**Setting the number of layers to reach a wanted electron affinity for GaSe (P6_3/mmc)**

We want the number of layers that brings the electron affinity of GaSe (P6_3/mmc) to 4.04 eV, with a tolerance of 0.01 eV. To find it, we run calculations with PBE+D3(BJ) in GPAW 26.7.0 at several settings. For this exercise, a calculation can be done at 1, 2, 3 and 4 layers, but not in between or beyond these values.

At 4 layers, the first calculation gives 4.08 eV.
We began at one end of the range and got a value above the target. The search can only continue in one direction now. Trying 2 layers gives 3.96 eV.
Since the target falls between the runs at 2 layers and 4 layers, the next setting is 3 layers, in between. The result is 4.04 eV.
That is close enough to the target of 4.04 eV, and we can stop.

The runs described above are summarised below, from first to last.

| layers | electron affinity (eV) |
|---|---|
| 4 | 4.08 |
| 2 | 3.96 |
| 3 | 4.04 |